This search asks which of 14 crystals of space group I-42m reaches a formation energy of -2.9984 eV/atom, within 0.1000 eV/atom. We use PBEsol in VASP 6.6.1 and calculate one candidate at a time. The table below lists the volume per atom for each candidate, taken from earlier calculations.

| candidate | volume per atom (Å³) |
|---|---|
| Zr3GeO8 | 10.875 |
| Cu3BiTe4 | 27.867 |
| ZrHf2SiO8 | 10.467 |
| BaNa2SiSe4 | 27.405 |
| Mg2AlCuS4 | 20.206 |
| KScTi2O6 | 10.897 |
| Mg2AlCuTe4 | 30.013 |
| Al4As3P | 22.278 |
| Ca2AlAgTe4 | 36.063 |
| Al4SeCN2 | 13.154 |
| SrCaRu2O6 | 11.590 |
| Li2FeSiO4 | 10.230 |
| In4GeBi2Te | 35.044 |
| Mg2AlCuSe4 | 23.651 |

To choose among the candidates, we relied on a trend seen in earlier results for crystals of space group I-42m: a larger volume per atom mostly goes with a higher formation energy.

1. The calculation for Ca2AlAgTe4, the first candidate, gives -0.7733 eV/atom.
2. This is too high, so we next take a crystal with a smaller volume per atom: Al4SeCN2, whose volume per atom is 13.154 Å³. It gives -0.7669 eV/atom.
3. The result for Al4SeCN2 moved away from the target, against the rule of thumb. So the volume per atom is not all that counts, and we continue the search. Since we are above the target, we look for a smaller volume per atom. For ZrHf2SiO8 it is 10.467 Å³, and the result is -3.4272 eV/atom.
4. A straight line through the last two results puts the target at a volume per atom of about 10.900 Å³. Of the candidates left, KScTi2O6 comes nearest, with 10.897 Å³, and it gives -2.9897 eV/atom.

So this is the crystal that was sought, and the search ends at this point.